Using r2SCAN in GPAW 26.7.0, we look for the biaxial strain in the (100) plane that gives Si6GeC (Cm) a density of 3.00 g/cm³, within 0.01 g/cm³. We are restricted to the settings -3.6, -2.4, -1.2 and 0 %, since these are the only ones for which calculations can be run.

We begin at -3.6 % and obtain 3.05 g/cm³.

The value so far is too high. Since stretching a crystal usually lowers its density, the next setting lies on the side that corrects this, and it is -2.4 %. It gives 3.00 g/cm³.

The target of 3.00 g/cm³ is thus met within the tolerance, and the search ends.